### Which of the crystals that contain cadmium meets the maximum zone-centre phonon frequency without LO shift requirement

Which of 12 crystals that contain cadmium has a maximum zone-centre phonon frequency without LO shift of 611.5 cm⁻¹, within 20.0 cm⁻¹? To answer this, the maximum zone-centre phonon frequency without LO shift is calculated with r2SCAN in the unnamed plane-wave code for one candidate after another. Previous calculations provide the bulk modulus for all candidates, summarised here.

| candidate | structure | bulk modulus (GPa) |
|---|---|---|
| Mg2Cd2TeSe3 | P3m1 | 46.7 |
| Ga2CdO4 | I-4 | 84.4 |
| GaCd3C | Pm-3m | 67.0 |
| Na2SrCdSb2 | Pmc2_1 | 31.6 |
| ZnCdSn2O4 | P4/mmm | 125.2 |
| RbCdF3 | cubic perovskite | 65.8 |
| Mg2ZnCdO4 | Amm2 | 114.9 |
| MgCd5Se3S3 | P3m1 | 55.3 |
| ZrCdO3 | R3c | 177.6 |
| K4CdP2 | R-3m | 17.7 |
| CdS | wurtzite | 60.4 |
| Mg2CdHg3O6 | C2/m | 101.1 |

Since earlier results for crystals that contain cadmium mostly pair a higher bulk modulus with a higher maximum zone-centre phonon frequency without LO shift, the bulk modulus of each candidate serves as a guide to its maximum zone-centre phonon frequency without LO shift. We start with Mg2Cd2TeSe3, which gives 310.6 cm⁻¹. The result is below the target. We therefore move to a crystal with a higher bulk modulus, namely Mg2ZnCdO4 (114.9 GPa), which gives 603.9 cm⁻¹. This crystal meets the requirement, and the search ends here.